A search over biaxial strain in the (0001) plane for a target band gap of BN (P6_3/mmc)

We determine the biaxial strain in the (0001) plane for which the band gap of BN (P6_3/mmc) equals 3.45 eV within 0.01 eV, and we do so by running rev-vdW-DF2 calculations in Quantum ESPRESSO 7.5. We can only run the calculations at -1, 0, +1 and +2 %.

The search starts at 0 %, where the result is 3.52 eV. This is too high, and one run does not show which way to move, so we make a second run at +2 %. It gives 3.37 eV. We fit a straight line to the last two runs and find the target at roughly +0.9 %. Running at +1 %, the nearest available setting, gives 3.45 eV. The result falls within the tolerance, so no further run is needed.

To keep track of the steps, the table below sets out every run in the order in which it happens.

| strain (%) | band gap (eV) |
|---|---|
| 0 | 3.52 |
| 2 | 3.37 |
| 1 | 3.45 |